# Locating a wanted effective electron mass among crystals that contain tin

The question addressed here is which of 11 crystals that contain tin has an effective electron mass of 0.17 mₑ, within 0.02 mₑ. The effective electron mass is calculated with r2SCAN in VASP 6.6.1 for one candidate at a time.

As a starting point, the table below collects the band gap of each candidate, as obtained in earlier calculations.

```
candidate              band gap (eV)
SnO2 (Pbca)                      2.0
CsSnBrCl2 (P4/mmm)               0.7
Na2La2Sn3O10 (I4/mmm)            2.5
TaAlSn2O6 (Fm-3m)                2.2
CsSnI3 (P4/mbm)                  0.6
Cs4Sn3PbBr12 (Im-3m)             0.9
Sr2ZrSnO6 (I4/m)                 4.8
Si5Ge6Sn (Pm)                    0.5
Ca3HfSnO7 (I4mm)                 3.8
SnSiO4 (Pnc2)                    3.3
Mg2Cd3Sn3O8 (C2)                 1.0
```

For crystals that contain tin, earlier results indicate that a larger band gap mostly comes with a larger effective electron mass. This relation is used to direct the search. The first crystal calculated is Ca3HfSnO7, which gives 0.43 mₑ. With the value too high, the next choice is Na2La2Sn3O10, which has a smaller band gap of 2.5 eV and gives 0.32 mₑ. A linear estimate based on the last two results suggests a band gap of about 0.7 eV. Of the remaining crystals, CsSnBrCl2 (0.7 eV) lies nearest to this, and its result is 0.13 mₑ. Drawing a straight line through the two most recent results places the target near a band gap of 1.1 eV, so Mg2Cd3Sn3O8, the closest of those left at 1.0 eV, is calculated next and yields 1.04 mₑ. Because the value exceeds the target, Cs4Sn3PbBr12 is tried next, since its band gap of 0.9 eV is smaller. It returns 0.16 mₑ. The search therefore ends with this crystal, which matches the target of 0.17 mₑ after five runs.